Adjusting biaxial strain in the (001) plane to reach a set strain normal to the plane in FeN (zinc blende)

The aim was to find the biaxial strain in the (001) plane at which the strain normal to the plane of FeN (zinc blende) reached 1.7 %, within 0.3 %. Calculations with PET-MAD-S 1.6 in UPET 0.3.1 were used to answer this. The workflow allowed runs at -2.4, -1.2, +1.2 and +2.4 % and at no other settings.

Starting at -2.4 %, the calculated value was 3.1 %. The run left the value too high. As a crystal that is stretched in a plane usually gets thinner across it, the setting was moved to +1.2 %, and the result was -1.5 %.

A linear estimate from the last two runs put the target at about -1.3 %, so the next run was made at the nearest available setting, -1.2 %. It gave 1.5 %. The result lay close enough to the target of 1.7 %, so the search stopped here.